## Matching a prescribed electron affinity within a set of films that contain lead

This section seeks, among 11 films that contain lead, one whose electron affinity is 2.75 eV within 0.04 eV. Each candidate is calculated in turn with HSE06@PBE in GPAW. All calculations start from structures relaxed earlier with r2SCAN. Listed in the following table is the band gap of each candidate, as obtained in earlier calculations.

| candidate | crystal structure | film | band gap (eV) |
|---|---|---|---|
| CdPbTeS(11-20) | R3m | 8.4 Å | 1.788 |
| ZnPbSeS(10-10) | P6_3mc | 10.2 Å | 1.878 |
| MgPbTeSe(11-20) | R3m | 4.3 Å | 2.568 |
| Pb6Te5Se(10-10) | P-3m1 | 7.8 Å | 1.078 |
| CdPb2S3(100) | Immm | 8.0 Å | 2.023 |
| MgPbSe2(11-20) | R-3m | 4.1 Å | 3.007 |
| PbS(001) | rock salt | 11.8 Å | 1.921 |
| PbCl2(010) | Pnma | 4.5 Å | 4.267 |
| Pb4TeSe2S(001) | C2/m | 21.3 Å | 1.035 |
| Pb7SeS6(110) | C2/m | 8.3 Å | 1.767 |
| ZnPbS2(11-20) | R3m | 5.8 Å | 2.505 |

For films that contain lead, earlier results indicate that a larger band gap usually comes with a smaller electron affinity. The search uses this as a guide. Starting with Pb7SeS6(110), the calculation gives 3.37 eV. To bring the value down, the next candidate is MgPbTeSe(11-20), whose band gap is larger at 2.568 eV. The result is 3.07 eV. Too high a result points to a larger band gap, and MgPbSe2(11-20), at 3.007 eV, is calculated next, yielding 2.77 eV. With this result inside the tolerance, the search among crystals ends after three runs.